Choice of biaxial strain in the (0001) plane for a required density in ScGaN2 (P3m1)

Task: find the biaxial strain in the (0001) plane at which the density of ScGaN2 (P3m1) reaches 4.53 g/cm³, within 0.01 g/cm³. Calculations use r2SCAN in VASP. The calculations cover -2, -1, 0, +1 and +2 %. No other settings are available.

Run 1 at 0 % gives 4.57 g/cm³.

The last result was too high. The next step follows because stretching a crystal usually lowers its density. It is +2 %, which gives 4.50 g/cm³.

A straight line through the last two runs reaches the target at about +1.1 %. The nearest available setting is +1 %. It gives 4.53 g/cm³.

This is within the tolerance. The search ends after three runs.